### Share of S replaced by Se needed to reach a target mean nearest-neighbour distance in BiSbS3 (single layer)

For BiSbS3 (single layer), the question is which share of S replaced by Se gives a mean nearest-neighbour distance of 2.7249 Å, within 0.0070 Å. Calculations with PBE, run in VASP 6.6.1, are used to answer it. Keep in mind that runs exist only for 0, 33.3, 55.6, 88.9 and 100 %, so the answer must be one of these settings.

The first run, at 100 %, gives 2.8507 Å. The search began at one boundary of the settings, where the value proved too high. Moving to the only side left, it tries 55.6 % and finds 2.7564 Å. From the last two runs, a linear estimate places the target at roughly 41 %. The next run is at 33.3 %, the closest available setting, and yields 2.7284 Å. This meets the target within the tolerance, and the search stops after three runs.